Using r2SCAN in VASP, I search for the pressure that gives IrSi (Pnma) a volume per atom of 13.89 Å³, with a tolerance of 0.03 Å³. The workflow only runs at a fixed set of settings, so I can choose among 0, 2.5, 5, 7.5 and 10 GPa and no other values.

Starting at 0 GPa, I get 14.18 Å³. The value so far is too high. Since pressure lowers the volume per atom, I moved to 2.5 GPa, which gave 14.02 Å³. Drawing a straight line through the last two points, I expect the target at about 4.5 GPa. The run at 5 GPa, the nearest setting, gives 13.87 Å³. With that, the target is met and no further runs are needed.